# Tuning the minimum direct gap of ZnSe (zinc blende) through the thickness of a film with (110) faces

To find the thickness of a film with (110) faces at which ZnSe (zinc blende) attains a minimum direct gap of 2.43 eV, within 0.01 eV, we performed a series of r2SCAN calculations with VASP 6.6.1. Since runs are possible only at 6, 8, 10 and 12 Å, the answer is restricted to these values.

An initial calculation at 12 Å yields 2.25 eV. The opening run used an extreme setting and fell short of the target. This left settings on only one side to test, so 8 Å was tried next and yielded 2.43 eV. This is close enough to the target of 2.43 eV to fall within the tolerance, which ended the search.